# The biaxial strain in the (110) plane at which In2AsP (P-4m2) reaches a target density

Which biaxial strain in the (110) plane yields a density of 5.19 g/cm³ (within 0.01 g/cm³) for In2AsP (P-4m2)? We answer with PBEsol calculations in GPAW 26.7.0. The set of possible settings consists of -0.8, 0, +0.8 and +1.6 % and nothing in between.

A first run at 0 % returns 5.23 g/cm³. The current result is too high. We use the fact that stretching a crystal usually lowers its density and choose +0.8 % as the next setting. This run gives 5.20 g/cm³. We accept this result, since it falls within the tolerance around the target 5.19 g/cm³. The search ends after two runs.